Which of 10 crystals that contain rubidium has an effective hole mass of 1.528 mₑ, within 0.040 mₑ? We calculate the effective hole mass for one candidate at a time with PBE in the unnamed code. Earlier calculations provide the band gap of every candidate. We collect them in the following table.

```
candidate            band gap (eV)
Rb3Na2Br5 (I4/mmm)             3.8
CsRbHgPdI6 (P4/nmm)            1.0
RbCa2AsSe (I-4m2)              0.3
Cs2RbI3 (I4/mmm)               3.8
RbGaF4 (I-4m2)                 5.4
Rb2Cd2I3Cl3 (P-4m2)            0.4
RbBr (rock salt)               4.2
Cs2RbF3 (I4/mmm)               5.2
RbI (rock salt)                3.8
Rb2HfI2Cl4 (I4/mmm)            3.1
```

To choose the next candidate, we rely on a trend seen in earlier results for crystals that contain rubidium: a larger band gap mostly comes with a larger effective hole mass. CsRbHgPdI6 goes first, with an effective hole mass of 1.299 mₑ. Too low, so we move to a larger band gap and try Rb2HfI2Cl4 (3.1 eV). Its result is 1.558 mₑ. Its value matches the target of 1.528 mₑ within the tolerance, so this is the crystal the search was meant to find.